## Selection from crystals of space group R3m on the basis of minimum direct gap

This memo sets out a search among 13 crystals of space group R3m for a minimum direct gap of 0.865 eV within 0.100 eV, calculating one candidate at a time with PBE in SIESTA 5.4.2. Relaxed structures from PBEsol served as the starting point for these calculations.

The candidates and their known mean atomic masses are listed below.

```
candidate,mean atomic mass (u)
Al2Ga2InSb5,91.7
Ca3BiPO8,37.6
Zn2Cd5Se6S,85.6
MgBe3Se2S2,34.2
GaIn6P7,69.7
Al2SbP,51.7
RbLiTaNbO6,46.2
Mg3PbS4,51.0
CdSnSeS,85.5
Ca3SbPO8,30.8
Ca3AsPO8,27.2
Zn3PbS4,66.4
Rb2SeI3Cl3,81.9
```

Earlier results for crystals of space group R3m show that those with a higher mean atomic mass mostly have a smaller minimum direct gap. This guides the choice of candidates. We began with Rb2SeI3Cl3, which gives 1.463 eV. Since the value is too high, the search moves to a higher mean atomic mass and takes Al2Ga2InSb5 (91.7 u), which yields 0.181 eV. The straight line through the two latest results meets the target at a mean atomic mass of about 86.5 u. Among the remaining crystals Zn2Cd5Se6S, with 85.6 u, is closest, and its result is 0.823 eV. That matches the target of 0.865 eV, so this is the crystal being looked for.